Which pressure gives TiNbW2C4 (Pmm2) a density of 10.759 g/cm³, within 0.030 g/cm³? Calculations with SevenNet-l3i5 in SevenNet settle this. The workflow accepts only 0, 5, 10 and 15 GPa as settings, so the answer has to come from this list.

The first run, at 5 GPa, gives 10.988 g/cm³. So far the result is too high. We know that pressure raises the density, so the next run uses 0 GPa and gives 10.755 g/cm³.

That is close enough to the target of 10.759 g/cm³, and the search ends. To hit 10.759 g/cm³ exactly, interpolation between the runs points to about 0.09 GPa.